At which pressure does the minimum direct gap of InGaZnO4 (R3m) reach 3.329 eV, within 0.020 eV? We answer this with G0W0@r2SCAN calculations in VASP 6.6.1. These calculations start from structures relaxed with r2SCAN. Only the settings 0, 2.5, 5 and 10 GPa are available for runs.

At 0 GPa, the first calculation yields 3.160 eV.

The first result, taken at an end of the range, was too low. This leaves only one direction open. Running with 2.5 GPa gives 3.248 eV.

A straight line through the last two runs reaches the target at about 4.8 GPa. The nearest available setting is 5 GPa, which gives 3.330 eV.

The deviation from the target of 3.329 eV is within the tolerance, so no further runs are needed.